Which of 9 crystals that contain tellurium has an effective hole mass of 0.241 mₑ, within 0.010 mₑ? To answer this, I calculated the effective hole mass of one candidate after another with SCAN in VASP. I took the geometries from a prior relaxation with PBE.

The table below gives the band gap of every candidate, taken from earlier calculations.

```
candidate           band gap (eV)
MgZnTe2 (P-4m2)             1.858
Ge4SnTe4S (R3m)             0.625
ZnCd4Te3S2 (R3m)            0.385
Ge4Te3Se (R3m)              0.379
Mg4TeSe3 (P-43m)            2.623
CdPbTeS (R3m)               0.475
Pb5Te4S (I4/mmm)            0.620
Zn2Cd3HgTe6 (P3m1)          0.395
Zn4TeSe3 (P-43m)            1.374
```

In earlier results for crystals that contain tellurium, the ones whose band gap is larger mostly have an effective hole mass that is larger. This trend, which I apply only within crystals that contain tellurium, guided the choice. For the first candidate, Ge4SnTe4S, the calculation gives 0.213 mₑ. Since the result falls short of the target, the next candidate has a larger band gap. I took Zn4TeSe3 (1.374 eV) and obtained 0.238 mₑ. With this result, the crystal meets the target value 0.241 mₑ, and no further candidates were needed.